This section identifies which of 8 crystals of space group P4mm that contain phosphorus has a density of states near the Fermi level of 0.341 states/eV per atom, within 0.030 states/eV per atom. We calculated candidates one by one with PBEsol in Quantum ESPRESSO.

The mean atomic mass of each candidate is known and given in the table.

| candidate | mean atomic mass (u) |
|---|---|
| Ca2LaGeP | 65 |
| Ru4AsP | 85 |
| Ru4SbP | 93 |
| Ca2LaSiP | 56 |
| Na2Mn2AsP | 44 |
| Sr2GaPN4 | 41 |
| Ru4BiP | 107 |
| Li2PbBiP | 92 |

The choice of candidates followed a trend from earlier results for crystals of space group P4mm that contain phosphorus. In these, the mean atomic mass and the density of states near the Fermi level mostly rise together.

The first calculation, for Ru4AsP, gives 1.122 states/eV per atom.

The result exceeds the target. Sr2GaPN4, with its lower mean atomic mass of 41 u, gives 0.251 states/eV per atom.

A straight line through the last two results puts the target at a mean atomic mass of about 46 u. Of the remaining candidates, Na2Mn2AsP comes nearest (44 u). It gives 0.572 states/eV per atom.

The search ends here with no result. The mean atomic mass sought lies between 41 u and 44 u, as follows from the computed values and the search rule. None of the uncomputed candidates falls in this window. The closest result remains that of Sr2GaPN4, at 0.251 states/eV per atom, against a target of 0.341 states/eV per atom.